**Screening point defects in crystals that contain oxygen by change in volume per atom**

Looking among 11 point defects in crystals that contain oxygen for a change in volume per atom of -4.3 % within 0.3 %. Change in volume per atom is calculated for one candidate at a time, with PBEsol in Quantum ESPRESSO. From earlier calculations, the candidates have the following distances to the site's neighbours.

| candidate | crystal structure | defect | mean distance to neighbours (Å) |
|---|---|---|---|
| Si3GeO8 | C2/m | 6.25% N | 1.83 |
| VAgSeO | Pmm2 | 25% N | 1.82 |
| Ba3SrNb2O9 | P-3m1 | N-doped, cell of 30 atoms | 2.18 |
| Hf2CO | R-3m | Ta-doped, cell of 28 atoms | 2.27 |
| LaSO | Cmce | 25% N | 1.67 |
| Li3NbO4 | I-43m | S-doped, cell of 32 atoms | 2.39 |
| LiNbZnO4 | P4_322 | W-doped, cell of 28 atoms | 1.96 |
| AlGaO3 | Cm | 25% Sn | 2.16 |
| Sr2PdO3 | Immm | F-doped, cell of 30 atoms | 2.24 |
| BaSrTi2O6 | I4mm | N-doped, cell of 40 atoms | 1.94 |
| Au2O3 | Fdd2 | Cl-doped, cell of 30 atoms | 2.30 |

Earlier results for point defects in crystals that contain oxygen show that those with a larger distance to the site's neighbours mostly have a larger change in volume per atom. This guides the choice.

1. Start with Si3GeO8 with 6.25% N. Its change in volume per atom is 0.9 %.
2. To bring the result down, LaSO with 25% N was tried, having a smaller distance to the site's neighbours of 1.67 Å. It gives -4.5 %.

This crystal meets the target of -4.3 % within tolerance. Search ends.